Among 11 crystals of space group P4/mmm, I wanted one with a bulk modulus of 162 GPa, to within 5 GPa. The bulk modulus was calculated with SevenNet-l3i5 in SevenNet for one candidate at a time. The volume per atom of each candidate is already known from earlier calculations, and I list it in the table below.

```
candidate   volume per atom (Å³)
CaHfSO2                   17.210
Sr6GaBiO2                 27.978
ZrTiSn2O6                 13.542
GeSnSe2                   25.510
Ca2ZrHfO6                 14.124
Co3PdPt2                  13.544
Ba2HfPbO6                 15.627
Mg4SiGe                   21.671
Ba2SrZr3O9                15.199
MnNi6Pt                   11.478
TiAl5CoMo                 14.756
```

Earlier results for crystals of space group P4/mmm show that those with a larger volume per atom mostly have a lower bulk modulus. I used this to guide the choice.

For CaHfSO2, the first one I calculated, the bulk modulus is 113 GPa.

Below the target, so I went to a smaller volume per atom. MnNi6Pt (11.478 Å³) gives 190 GPa.

By a straight line through the two latest results, the target lies near a volume per atom of 13.562 Å³. So next is Co3PdPt2, at 13.544 Å³: 178 GPa.

Linear estimate: volume per atom of about 16.299 Å³. Nearest candidate left: Ba2HfPbO6 (15.627 Å³), result 126 GPa.

The linear estimate from the last two points gives a volume per atom of about 14.185 Å³. Of the remaining crystals, Ca2ZrHfO6 comes closest at 14.124 Å³, with 163 GPa.

That matches the target of 162 GPa within the tolerance, so this crystal is the one, found after five runs.